# The volume per atom across crystals that contain arsenic: a search for a set value

The task is to find which of 10 crystals that contain arsenic has a volume per atom of 26.429 Å³, within 0.500 Å³. The volume per atom is calculated for one candidate at a time with PBEsol in the unnamed plane-wave code. Known values of the mean atomic mass are available for all candidates and are given in the following table.

| candidate | structure | mean atomic mass (u) |
|---|---|---|
| CeGaNi2As | I4mm | 80.43 |
| Mg3Fe3As4 | P-43m | 54.01 |
| Ni3As | P6_3/mmc | 62.75 |
| Zn4As2S | P3m1 | 63.35 |
| Eu3Zn6AsP5 | P31m | 71.86 |
| HgAsSe2 | R-3m | 108.36 |
| Al4AsPS3 | P-6m2 | 34.44 |
| Ga4In4Bi4SbAs3 | R3m | 120.04 |
| TiCoAs | half-Heusler | 60.57 |
| Ga3In3Sb2As2P2 | Pmn2_1 | 84.08 |

Within crystals that contain arsenic, earlier results associate a higher mean atomic mass mostly with a larger volume per atom, which guides the choice.

The search begins with Mg3Fe3As4, which gives 18.086 Å³. This is below the target, so a crystal with a higher mean atomic mass is taken next: Ga3In3Sb2As2P2, with a mean atomic mass of 84.08 u. It gives 26.327 Å³. This lies within the tolerance, which identifies this crystal as the one sought.